**Search among crystals of three elements for a crystal with a specified mean nearest-neighbour distance**

From 12 crystals of three elements, a crystal with a mean nearest-neighbour distance of 2.135 Å, within 0.040 Å, was sought. Each candidate was calculated individually with r2SCAN in the unnamed code. The mean atomic mass was already known for every candidate and is listed below.

```
candidate	structure	mean atomic mass (u)
Be3CuS4	P-43m	27
ZrGeO4	C2/m	38
NbMnO4	P2/c	35
VMoC2	P-3m1	43
Al5InN6	P3m1	28
AlCo2Mo	P4/mmm	60
CuAgSn2	P3m1	102
Cu3Sn2Bi3	P4mm	132
NaTaS3	R3c	60
Mg2ZnAg	Heusler	55
AlCuAg	C2/m	66
Al3InO6	R3	29
```

For crystals of three elements, previous results indicated that a higher mean atomic mass was mostly accompanied by a larger mean nearest-neighbour distance. This trend was used to choose the next candidate.

Starting with Al3InO6, we obtained 1.892 Å.

As the last result was too low, the search moved to a higher mean atomic mass and took VMoC2 (43 u), giving 2.136 Å.

With this result, the crystal that was looked for had been found.